Runs with PBE in Quantum ESPRESSO determine at which pressure the band gap of Sr2ZrTiO6 (Amm2) comes to 2.825 eV, within 0.009 eV. Geometries come from a prior relaxation with PBEsol. The available settings are limited to 0, 2, 4 and 6 GPa.

The search starts at 6 GPa, with a result of 2.649 eV. The result of the first run, made at an end of the range, is too low. Only settings on one side are left, and 2 GPa comes next, giving 2.759 eV. Taking the last two runs as a straight line, the target falls at about -0.4 GPa. The closest setting available, 0 GPa, yields 2.825 eV. This meets the target within the tolerance. The search ends after three runs.

Each run described above appears in the following table, in chronological order.

| pressure (GPa) | band gap (eV) |
|---|---|
| 6 | 2.649 |
| 2 | 2.759 |
| 0 | 2.825 |